## Finding the strain along [100] under uniaxial stress that gives Sr2NiMoO6 (I4/m) a chosen band gap

At which strain along [100] under uniaxial stress does the band gap of Sr2NiMoO6 (I4/m) come to 0.73 eV, within 0.01 eV? The following runs with PBEsol in CP2K settle this. All structures were first relaxed with r2SCAN and then used as they were. Only the settings 0, +1, +2 and +3 % can be used for runs.

A first run at +1 % yields 0.76 eV. This is above the target, and one run does not show which way to go, so a second run is made at +2 %. It gives 0.72 eV. This meets the target within the tolerance, and the search is complete after two runs.